## Which of the crystals of space group R3m has the wanted Debye temperature

The target is a Debye temperature of 261 K, with a tolerance of 10 K. The candidates are 14 crystals of space group R3m. The Debye temperature comes from PET-OMat-S calculations in UPET, one crystal at a time.

Earlier calculations give the volume per atom of each candidate. They are listed below.

```
candidate    volume per atom (Å³)
CuPtSeO                    14.673
GaB3SbAs3                  17.442
GaInSb2                    33.319
ZrHf2Ge2O10                10.383
Si8GeC                     18.627
Y2Ni2SiTe                  20.086
Al2Co2Cu3                  12.397
Al2Co2Cu                   12.829
V2AlC                      12.030
Zn3CdHgS5                  22.634
AlGaBi2                    33.766
YSc2Ga2N5                  11.448
MgZn4Te2Se3                26.715
TiCoNi3Si10                13.852
```

Among crystals of space group R3m, those with a larger volume per atom mostly have a lower Debye temperature. The search uses this as a guide.

1. The search starts with TiCoNi3Si10. The result is 480 K.
2. Too high. MgZn4Te2Se3 is chosen next for its larger volume per atom of 26.715 Å³. The result is 230 K.
3. A straight line through the last two results puts the target at a volume per atom of about 25.120 Å³. Of the candidates left, Zn3CdHgS5 comes nearest, with 22.634 Å³. It gives 264 K.

That is close enough to 261 K. This crystal is the one looked for.